**Search among crystals of the CsCl type for a target maximum atomic spin moment**

Among 9 crystals of the CsCl type, a crystal with a maximum atomic spin moment of 3.7 μB (tolerance 0.1 μB) is sought. Each candidate is calculated separately with LDA in the unnamed plane-wave code. For each candidate, the mean nearest-neighbour distance from earlier calculations is as follows.

```
candidate  mean nearest-neighbour distance (Å)
FeCo                                      2.39
FePd                                      2.57
MnFe                                      2.37
MnPt                                      2.63
MnNi                                      2.45
MnAl                                      2.49
MnPd                                      2.62
FeNi                                      2.40
FePt                                      2.58
```

Earlier results for crystals of the CsCl type show that those with a larger mean nearest-neighbour distance mostly have a larger maximum atomic spin moment. This guides the choice of candidates.

1. Run 1, FePt: 2.9 μB.
2. The value is too low. MnPt, with its larger mean nearest-neighbour distance of 2.63 Å, is calculated next and yields 3.7 μB.

The search is complete: the crystal sought has been identified after two runs.